**Finding the strain along the line at right angles to a shortest lattice vector under uniaxial stress that gives GaTe (single layer) a set ionisation energy**

SIESTA calculations with PBEsol guide the search. The target is an ionisation energy of 5.05 eV for GaTe (single layer), within 0.01 eV. We vary the strain along the line at right angles to a shortest lattice vector under uniaxial stress. We restrict the search to the settings we can compute, which are 0, +1, +2 and +4 %.

At 0 % the calculation gives 4.93 eV. With the first run placed at the extreme end of the range and its result too low, the search could only move in one direction. +2 % was therefore tried next, giving 5.05 eV. The result is within the tolerance, so no further run is needed.